The candidates are 8 crystals that contain caesium, and the target is a minimum direct gap of 2.4 eV, within 0.1 eV. Calculations with RPBE+D3 in PySCF treat them one at a time. Geometries come from a separate, earlier relaxation with PBEsol.

For all candidates, the mean atomic mass is available beforehand:

| candidate | mean atomic mass (u) |
|---|---|
| CsBaI2Cl (Pmmm) | 112 |
| CsSnI2Cl (Pmmm) | 108 |
| CsGeI2Cl (Pmmm) | 99 |
| CsCl (rock salt) | 84 |
| CsCl (P6_3/mmc) | 84 |
| CsCl (zinc blende) | 84 |
| CsCl (CsCl type) | 84 |
| CsPbI2Cl (Pmmm) | 126 |

Earlier results for crystals that contain caesium show that those with a higher mean atomic mass mostly have a smaller minimum direct gap, and this guides the choice of candidates. Calculation starts with CsBaI2Cl, whose minimum direct gap comes out at 3.7 eV. Since the result exceeds the target, the next choice is CsPbI2Cl, whose mean atomic mass of 126 u is higher. It yields 2.4 eV. This is the crystal sought, and the search ends.